Among 11 crystals of space group R-3 that contain oxygen, one with a shear modulus of 57.10 GPa within 2.00 GPa is sought. Candidates are calculated one after another using SevenNet-0+D3(BJ) in SevenNet 0.13.0.

Values of mean nearest-neighbour distance for the candidates, obtained in earlier calculations, are collected in the table below.

```
candidate      mean nearest-neighbour distance (Å)
La2LuAlO6                                     2.05
Sc4Zr2TiO12                                   2.05
AlGaIn2O6                                     1.97
GaInO3                                        2.00
Sc4Zr3O12                                     2.07
Lu4Ti3O12                                     2.00
Sc4ZrTi2O12                                   2.00
KTaO3                                         2.08
Na2Sr6BiSbO12                                 2.22
Li8GeO6                                       1.91
LiBiO3                                        2.11
```

Earlier results for crystals of space group R-3 that contain oxygen show that those with a larger mean nearest-neighbour distance mostly have a lower shear modulus. This trend guides the choice of candidates.

Lu4Ti3O12 is taken first and gives 86.07 GPa. The value lies above the target. The search therefore moves to LiBiO3, with a larger mean nearest-neighbour distance of 2.11 Å, and obtains 24.18 GPa. Since the result is too low, La2LuAlO6 is chosen next for its smaller mean nearest-neighbour distance (2.05 Å). Its calculation yields 56.07 GPa. This crystal thus meets the target of 57.10 GPa within the tolerance and ends the search after three runs.